The question is at which biaxial strain in the (0001) plane the volume per atom of AlBN2 (R3m) comes to 8.054 Å³, within 0.030 Å³. The runs use PET-OMat-S in UPET. Only the settings -1.5, 0, +1.5 and +3 % can be computed.

The search starts at 0 %. The result is 8.286 Å³. The value so far is too high. Since stretching a crystal usually gives it more volume, the next setting is -1.5 %. It gives 8.063 Å³. The result is close enough to the target. No further run is needed.